My aim in this section is to find the share of In replaced by Ga at which InSb (rock salt) attains a lattice parameter a of 5.795 Å, to within 0.020 Å. The calculations were done with PBEsol, using VASP 6.6.1. Calculations are available only at the following settings: 0, 25, 50, 75 and 100 %.

The first run, at 25 %, gives 5.964 Å. Being above the target, this result calls for a second run to establish the direction. At 50 % I obtain 5.884 Å. A linear estimate from the last two results places the target near 78 %. I therefore ran at 75 %, the closest setting available, which gives 5.794 Å. That is close enough to 5.795 Å, and the search is complete.

The following table gathers the runs described above in the order in which they were made.

\begin{tabular}{lr}
\hline
share replaced (\%) & a (Å) \\
\hline
25 & 5.964 \\
50 & 5.884 \\
75 & 5.794 \\
\hline
\end{tabular}